We look for a crystal among 13 crystals of three elements whose band gap is 4.587 eV, to within 0.100 eV. Each candidate is calculated in turn, using PBEsol+D3 in GPAW 26.7.0. All calculations start from structures that PBEsol had already relaxed. Below, the candidates are listed with their known mean atomic mass.

```
candidate     structure  mean atomic mass (u)
Si2GeO6            C222                 24.98
GaInP2            I-42d                 61.62
GaIn3As4             Cm                 89.23
Ge2Sn3C           I-4m2                 85.57
Al3Sb2P            Imm2                 59.24
MgCdSe2            P3m1                 73.66
AgAuO2            P-3m1                 84.21
CdSO4            Pmn2_1                 34.74
GaInO3             C2/m                 46.51
CaCuBi     half-Heusler                104.20
CdSnSb2           I-42d                118.66
AlB3As4           P-43m                 44.89
AlIn5N6              Cm                 57.09
```

Among crystals of three elements, a higher mean atomic mass mostly goes with a smaller band gap. The search uses this rule to choose the next candidate. The calculation for Al3Sb2P comes first. It yields 0.776 eV. The result falls short of the target. So we choose Si2GeO6, whose mean atomic mass is lower at 24.98 u. Its result is 4.617 eV. The tolerance is met by this crystal. The search took two runs in total.